Among 14 crystals of four elements, we looked for a mean nearest-neighbour distance of 2.5802 Å to within 0.0400 Å, calculating one candidate at a time with PET-OMAD-S in UPET 0.3.1.

The table below gives the known mean atomic mass of each candidate.

```
candidate             mean atomic mass (u)
Cd2Sn2TeSe3 (P4/mmm)                   103
LaCN2Cl (P2_1/m)                        43
Al5InPN5 (P3m1)                         29
BaSrLi2P2 (Imm2)                        50
NbIrW2O8 (Cmmm)                         65
ZrWPBr (Pmm2)                           96
TaAl7CuMo2 (Cm)                         57
Ca2Li2AsP (Pmm2)                        33
CsLaGe2O6 (P4/mmm)                      51
Ca4ZnCdN4 (Cmmm)                        39
Al2InP2N (I-4m2)                        41
MgInTe2I (P2/m)                        104
Mg3SiGe2N6 (P31m)                       28
Al3GaAs3P (Cm)                          51
```

For crystals of four elements, earlier results indicated that the mean nearest-neighbour distance is mostly larger where the mean atomic mass is higher. The choice was guided by this.

1. First calculated was MgInTe2I, with a mean nearest-neighbour distance of 2.8694 Å.
2. Since the result was too high, we chose ZrWPBr, with a lower mean atomic mass (96 u). Its result was 2.5583 Å.

So this was the crystal in question, found after two runs.